The question for MgZnO2 (P3m1) is at which biaxial strain in the (0001) plane its maximum zone-centre phonon frequency without LO shift reaches 544 cm⁻¹, within 3 cm⁻¹. We answer it with PBEsol calculations in VASP. We can run the calculations at -4.5, -3, -1.5 and 0 % and at no other settings.

The first run, at 0 %, gives 535 cm⁻¹. Run one was already at the end of the range, and the value was too low. That leaves one direction to go, so the next run used -1.5 %. Result: 549 cm⁻¹. The search ends without a match. -1.5 % and 0 % are neighbouring settings whose results bracket 544 cm⁻¹, yet both miss the tolerance. Best available: -1.5 %, with 549 cm⁻¹. Interpolating linearly between them gives about -1.0 %.